I want the pressure at which the volume per atom of AlB3As2N6 (P3m1) reaches 9.9 Å³, within 0.1 Å³. I calculate it with GFN1-xTB in tblite 0.8.0. The available settings are 0, 2, 4, 6 and 8 GPa, and nothing in between.

The first run, at 8 GPa, gives 9.5 Å³.

So far the result is too low. I know that pressure lowers the volume per atom. That points to 4 GPa, and there I got 9.9 Å³. That meets the target of 9.9 Å³, and I end the search.